### Picking a candidate from crystals that contain chlorine with a given Young's modulus

The question is which of 10 crystals that contain chlorine has a Young's modulus of 30.16 GPa, within 2.00 GPa. The Young's modulus is calculated with LDA in CP2K, one candidate at a time. Here are the volumes per atom of the candidates, taken from calculations done before:

```
candidate,volume per atom (Å³)
Ca3AsCl3 (Pm-3m),25.48
Ca2AsCl (P3m1),28.19
Ca3PCl3 (Pm-3m),24.69
BiClO (P4/nmm),18.02
Ca2PCl (P3m1),26.96
CdCl2 (Pnnm),23.47
Cs2AlInCl6 (Fm-3m),28.14
CsCdCl3 (cubic perovskite),27.40
Ca2BiCl (P3m1),32.80
CsRbAgSbCl6 (F-43m),28.14
```

Earlier results for crystals that contain chlorine show that those with a larger volume per atom mostly have a lower Young's modulus. That is a useful guide when choosing the next candidate.

The calculation for CsCdCl3, the first candidate, gives 48.54 GPa.

Too high. A larger volume per atom should help, so Ca2AsCl is next, with a volume per atom of 28.19 Å³, and it gives 29.63 GPa.

The answer is Ca2AsCl, with 29.63 GPa, found after two runs.